Finding the pressure that gives LiAlO2 (R-3m) a chosen band gap

Our task is to find the pressure at which LiAlO2 (R-3m) has a band gap of 6.48 eV, within 0.01 eV. Calculations with PBEsol, run in ABINIT 10.8.3, will answer it. The choice is restricted to 0, 1.5, 3 and 4.5 GPa, since these are the only settings at which a run can be made.

Our first calculation is made at 0 GPa. It gives 6.29 eV. An extreme setting was used first, and it produced a value below what we want. The search can only go one way from there. The next run, with 1.5 GPa, gives 6.39 eV. By a straight-line estimate from the two latest runs, we need about 2.9 GPa. The closest setting is 3 GPa, which gives 6.48 eV. That is close enough to the target of 6.48 eV, so we stop.